# Finding the share of In replaced by Ga that gives In2AsP (Cm) a chosen volume per atom

At what share of In replaced by Ga does the volume per atom of In2AsP (Cm) reach 25.67 Å³, to within 0.30 Å³? We answer this with calculations using PET-OMAD-S in UPET. The choice is restricted to 0, 16.7, 66.7, 83.3 and 100 %, since these are the only settings at which a run can be made.

Starting at 100 %, we find 21.36 Å³. Starting at an end of the range gave a value that was too low. That leaves a single direction to search in, and the next choice is 83.3 %. It yields 22.25 Å³. The last two points, joined by a straight line, reach the target at about 19 %. At 16.7 %, the nearest setting, the result is 25.86 Å³. This is within the tolerance, and the search ends here after three runs.